We search 10 crystals of space group Cmcm for a longitudinal speed of sound of 2.966 km/s, allowing 0.100 km/s. One candidate at a time is calculated with PBEsol in the unnamed code.

Before the search, the mean nearest-neighbour distance of each candidate is known from previous calculations, as listed below.

| candidate | mean nearest-neighbour distance (Å) |
|---|---|
| KAg2I3 | 2.95 |
| BaMgSO | 2.31 |
| CaTeO4 | 1.91 |
| ThRbCuS3 | 2.56 |
| ThRh | 2.85 |
| ThGa | 2.84 |
| YBiSeO2 | 2.44 |
| CsAg2I3 | 2.98 |
| RbAg2I3 | 2.97 |
| ZrSi2 | 2.57 |

For crystals of space group Cmcm, earlier results link mean nearest-neighbour distance and longitudinal speed of sound: where the mean nearest-neighbour distance is larger, the longitudinal speed of sound is mostly lower. This trend guides the choice.

Starting with RbAg2I3, the longitudinal speed of sound comes out as 2.020 km/s. The value falls short of the target. A crystal with a smaller mean nearest-neighbour distance is next, ThGa with 2.84 Å, and it gives 3.767 km/s. A straight line through the last two points reaches the target at a mean nearest-neighbour distance near 2.90 Å. Closest among the rest is ThRh, with 2.85 Å, giving 3.560 km/s. Too high, so we move to a larger mean nearest-neighbour distance. For KAg2I3, with 2.95 Å, the result is 2.109 km/s. Outcome of the search: no crystal found. The guiding rule, applied to the data collected, narrows the mean nearest-neighbour distance of the wanted crystal to the range from 2.85 Å to 2.95 Å. No candidate left untried has a mean nearest-neighbour distance inside it. Closest so far: ThRh, at 3.560 km/s.